Setting the density of TiMo7 (C2/m) by strain along [001] under uniaxial stress

This search finds the strain along [001] under uniaxial stress that gives TiMo7 (C2/m) a density of 9.60 g/cm³, within 0.01 g/cm³. Each run is an r2SCAN calculation in VASP 6.6.1. Only the settings -3, -2, -1 and 0 % can be computed.

The first run, at 0 %, gives 9.54 g/cm³.

It is known that stretching a crystal usually lowers its density. The value so far is too low, so the search continues with −1 %, which yields 9.57 g/cm³.

The linear estimate from the last two runs is about −2.0 %. The closest setting available is −2 %, which gives 9.60 g/cm³.

This matches the target within the tolerance. The search ends here, after three runs.

Each run mentioned above appears in the table below, earliest first.

```
strain (%)  density (g/cm³)
0                      9.54
−1                     9.57
−2                     9.60
```